This search looked for the biaxial strain in the (11-20) plane that brought the volume per atom of Zr2CS (P6_3/mmc) to 15.50 Å³, with a tolerance of 0.04 Å³, using PBEsol in Quantum ESPRESSO 7.5. Only the settings -1.2, 0, +1.2 and +2.4 % were available for the runs.

A first calculation was made at 0 %. The result was 15.02 Å³. Because stretching a crystal usually gives it more volume, a result that was too low indicated which side to search next. The workflow ran +1.2 % and obtained 15.26 Å³.

A linear estimate from the last two runs put the target at about +2.4 %, so the next run was made at the nearest available setting, +2.4 %. It gave 15.52 Å³. This was within the tolerance of the target, and the search ended after three runs.